Which of the crystals of four elements has the wanted effective electron mass

Among 10 crystals of four elements, we look for an effective electron mass of 0.441 mₑ within 0.030 mₑ. Candidates are run one after another, with r2SCAN in VASP 6.6.1. Earlier calculations provide the following values of minimum direct gap for the candidates.

| candidate | structure | minimum direct gap (eV) |
|---|---|---|
| NaIn3P2Te2 | P-4m2 | 0.869 |
| Mg2ScNbO6 | P4/mmm | 2.420 |
| KLaSn2O6 | P4/mmm | 2.842 |
| La2AlGaO6 | R-3 | 4.854 |
| MgWPb2O6 | Fm-3m | 3.021 |
| SnPb2Te2Se | Imm2 | 0.442 |
| ZrSi3Ge2N8 | C2 | 2.409 |
| Li2BiSbO4 | Pmma | 1.056 |
| Ba3ZrTi2O9 | P4/mmm | 2.353 |
| Si4GeSnN8 | Pm | 3.405 |

Earlier results for crystals of four elements show that a larger minimum direct gap mostly goes with a larger effective electron mass. This guides the choice.

We start with Li2BiSbO4, which gives 0.292 mₑ. Below target. ZrSi3Ge2N8 has a larger minimum direct gap, 2.409 eV, and gives 0.455 mₑ. This crystal is the one we were looking for.